The mean nearest-neighbour distance of RbLaO2 (R-3m) is to be brought to 2.540 Å, within 0.003 Å, by adjusting the pressure. Each run is a PET-OMAD-S calculation in UPET. Only the settings 0, 2.5, 5 and 7.5 GPa may be used for the runs.

The first calculation, at 2.5 GPa, yields 2.569 Å. Given that pressure usually brings the atoms closer together, a value that is too high points towards 7.5 GPa. The run at that setting gives 2.526 Å. Drawing a straight line through the two latest results gives roughly 5.9 GPa. The run is made at 5 GPa, the nearest available, and returns 2.541 Å. That result lies within the tolerance, and the search is complete.